### Search among crystals that contain silver for a target band gap

This search goes through 8 crystals that contain silver to find a band gap of 1.59 eV within 0.06 eV. The calculations use TM in VASP, one candidate at a time. Previous calculations give the mean nearest-neighbour distance of all candidates. They are shown in the following table.

\begin{tabular}{lrr}
\hline
candidate & structure & mean nearest-neighbour distance (Å) \\
\hline
Sr2AgSbO6 & I4/m & 2.123 \\
AgPd2Sn & P4/mmm & 2.813 \\
Ag3Sn & Pmmn & 2.924 \\
InAgS2 & I-42d & 2.492 \\
Ag2Se & Pn-3m & 2.427 \\
Ag12W & Im-3 & 2.778 \\
Ga2CuAgSe4 & I-4 & 2.438 \\
Mg2GaAgTe4 & I-42m & 2.679 \\
\hline
\end{tabular}

Earlier results for crystals that contain silver show that those with a larger mean nearest-neighbour distance mostly have a smaller band gap. This guides the choice among the candidates.

Starting with Ag12W, the result is 0.00 eV. Since the value is too low, Ag2Se is taken next for its smaller mean nearest-neighbour distance of 2.427 Å. The result is 1.55 eV. The result agrees with the target of 1.59 eV within the tolerance. This crystal is the one looked for.